Among 13 crystals that contain palladium, we looked for a maximum atomic spin moment of 1.9 μB to within 0.1 μB, calculating one candidate at a time with PBE in VASP. From earlier calculations we had the following values of density of states near the Fermi level for the candidates.

```
candidate	DOS within 0.2 eV of the Fermi level (states/eV per atom)
FeCoPd (P3m1)	1.173
Ni5Pd2 (Immm)	1.653
MnFeNi4Pd2 (P-4m2)	0.709
Ni6Pd (R-3)	1.712
Ni5Pd (P-6m2)	2.092
Pd3Ru3Si2Ge (P-6)	0.880
Co2PdPt (Cmmm)	1.191
MnPd3 (Cu3Au type)	0.958
MnNiPdGe (F-43m)	0.581
CoPd (Fd-3m)	1.139
Fe2CoPd (Pmmm)	1.068
Mn2CoPd (P4/mmm)	0.461
Mn3PdN (Pm-3m)	0.722
```

Earlier results had shown that, for crystals that contain palladium, the density of states near the Fermi level and maximum atomic spin moment mostly move in opposite directions, a higher density of states near the Fermi level going with a smaller maximum atomic spin moment. This informed the choice.

The search began with MnFeNi4Pd2. Its maximum atomic spin moment was 3.6 μB. This was too high, so a crystal with a higher density of states near the Fermi level came next: Co2PdPt, whose density of states near the Fermi level is 1.191 states/eV per atom. It gave 1.9 μB. The result was within the tolerance, and the search ended with this crystal.